At which biaxial strain in the (0001) plane does the in-plane stress of HfSn4Se10 (P-3m1) attain 0.57 GPa, within a tolerance of 0.10 GPa? This question is addressed by rev-vdW-DF2 calculations in VASP. In the present work, only the settings -1, -0.5, +0.5 and +1 % were accessible to calculation.

The first run, at -0.5 %, gives -0.60 GPa. The current value is too low. As more stretching needs more tensile stress, the appropriate next setting is +0.5 %, for which the calculation returned 0.57 GPa. This value lies within the tolerance, and the search therefore ends after two runs.